The question is simple: for which biaxial strain in the (100) plane does the band gap of ZnCdW2O8 (P2) come to 2.94 eV, within a margin of 0.01 eV? Calculations with PBE in CP2K supply the answer. The crystal structures had already been relaxed with PBEsol before these calculations were made. The choice is limited, as the calculations can be carried out only at -1.5, 0, +1.5 and +3 %.

A first calculation at -1.5 % comes out at 2.99 eV. The search began at an extreme setting, and the result came out too high. That leaves settings on one side only. Trying 0 % next gives 2.97 eV. That moved in the right direction but fell short, so we go further, to +1.5 %, and get 2.94 eV. That is within the tolerance, so the search stops here.